LDA (VWN) calculations in FLEUR MaX-R8.1 are used to find the biaxial strain in the (0001) plane at which the band gap of In2S3 (P-3m1) equals 0.35 eV to within 0.01 eV. All calculations start from structures previously relaxed with PBE+D3(BJ). Runs are available at -2, -1, 0, +1 and +2 % and at no other settings.

At 0 %, the starting point, the calculation yields 0.32 eV. The result is too low, but a single run says nothing about which way to go. A second run at +2 % gives 0.23 eV.

At -1 %, the available setting closest to the linear estimate of -0.7 % from the last two runs, the result is 0.35 eV. That is within the tolerance, and the search stops here, after three runs in total.